### Which of the crystals that contain tellurium has the wanted band gap

The task is to find, among 9 crystals that contain tellurium, one with a band gap of 4.07 eV, give or take 0.20 eV. Each candidate is calculated in turn with Hartree-Fock in VASP. These calculations start from structures relaxed with r2SCAN. The mean atomic mass of each candidate is known in advance, as the table shows:

```
candidate	mean atomic mass (u)
MgZnTe2 (P3m1)	86
ZnCdTeSe (Pmm2)	96
InCuTe2 (I-42d)	108
Sn3Te2Se (P-3m1)	115
Ge3Te2Se (P-3m1)	92
Sn3TeSe2 (P2/m)	107
Zn3BeTe4 (P-43m)	89
ZnCdTe2 (P3m1)	108
ZnBeTe2 (P3m1)	82
```

Earlier results for crystals that contain tellurium show a pattern. Those with a higher mean atomic mass mostly have a smaller band gap. That helps steer the search.

The search opens with MgZnTe2. Its band gap is 8.15 eV. That is too high, so the next candidate should have a higher mean atomic mass. The choice is InCuTe2, whose mean atomic mass is 108 u. It gives 6.72 eV. This is above the target. A candidate with a higher mean atomic mass should help, and Sn3Te2Se has one, at 115 u. Its result is 3.89 eV. This crystal matches 4.07 eV closely enough. The search is over.